# Screening crystals of space group P4mm for a target volume per atom

Among 10 crystals of space group P4mm, one with a volume per atom of 20.2 Å³, within 0.3 Å³, is sought. Candidates are calculated one at a time with PET-OMat-S in UPET 0.3.1.

Known mean atomic mass of the candidates:

| candidate | mean atomic mass (u) |
|---|---|
| ZrTaCu2 | 99.8 |
| Cd2Co3Ni3N2 | 60.6 |
| TiCuPtW | 122.6 |
| AlGaNiPd | 65.5 |
| MgHfOs2C4 | 78.9 |
| NaYInAg | 83.6 |
| Ta2Ge2BiSb | 139.7 |
| Al2CuRh | 55.1 |
| Sc2Al2GaInN6 | 34.4 |
| InNiO3 | 44.3 |

The choice is guided by earlier results for crystals of space group P4mm: where the mean atomic mass is higher, the volume per atom is mostly larger as well.

The first candidate is AlGaNiPd, with a volume per atom of 13.5 Å³. This is too low, so a crystal with a higher mean atomic mass comes next: TiCuPtW, with 122.6 u. It gives 14.9 Å³. To bring the value up, Ta2Ge2BiSb with a higher mean atomic mass (139.7 u) is calculated next: 20.1 Å³. The target of 20.2 Å³ is met by Ta2Ge2BiSb, with 20.1 Å³, after three runs.